r2SCAN calculations in the unnamed code are used to identify, among 10 crystals of the Cu3Au type, a crystal whose minimum optical phonon frequency equals 110.2 cm⁻¹ within 4.0 cm⁻¹. One candidate is calculated at a time. The following table lists the candidates together with their mean nearest-neighbour distance, taken from earlier calculations.

```
candidate  mean nearest-neighbour distance (Å)
LiGa3                                    2.829
LiIn3                                    3.190
Zr3Hf                                    3.195
LaSn3                                    3.393
LiAl3                                    2.828
Ti3Sn                                    2.937
TiZn3                                    2.742
Al3Pt                                    2.757
MnPt3                                    2.764
PdRu3                                    2.692
```

Candidates are selected on the basis that, for crystals of the Cu3Au type, earlier results mostly link a larger mean nearest-neighbour distance with a lower minimum optical phonon frequency. For Zr3Hf, chosen as the starting candidate, the minimum optical phonon frequency is found to be 97.3 cm⁻¹. Since this result is too low, a crystal with a smaller mean nearest-neighbour distance is selected next: LiIn3, with 3.190 Å, which gives 61.5 cm⁻¹. Against the rule of thumb, LiIn3 gives a value further from the target. The mean nearest-neighbour distance is therefore not the only relevant factor, and further candidates are examined. As the result is too low, LiGa3 is calculated next, its mean nearest-neighbour distance of 2.829 Å being smaller. It yields 93.9 cm⁻¹. The value falls short of the target, so a candidate with a smaller mean nearest-neighbour distance is chosen. For Al3Pt (2.757 Å), 112.9 cm⁻¹ is obtained. This crystal is therefore the one sought, and the search was ended after four runs.